This section determines the biaxial strain in the (001) plane that brings the mean nearest-neighbour distance of B2SbAs (P-4m2) to 2.116 Å within 0.001 Å. The calculations use PBEsol in VASP. The calculations cover only the settings -2.25, -1.5, -0.75 and 0 %.

At 0 %, the starting point, the calculation yields 2.141 Å. The value so far is too high. Since stretching a crystal usually moves its atoms apart, the next run moves to −1.5 %, which gives 2.124 Å. A linear estimate from the last two runs places the target near −2.21 %. We run at −2.25 %, the closest available setting, and obtain 2.116 Å. This lies within the tolerance, and the search ends after three runs.